This section finds the strain along [0001] under uniaxial stress at which the minimum direct gap of AlAgO2 (P6_3/mmc) comes to 2.44 eV, within 0.03 eV, using calculations with PBEsol in the unnamed code. Calculations are available only at 0, +1, +2 and +3 %.

The search begins at 0 %, which gives 2.62 eV.

The search began at the end of the range of settings, where the result came out too high. This leaves settings on one side only. With +1 % the calculation gives 2.44 eV. The target is reached within the tolerance, and the search finishes here.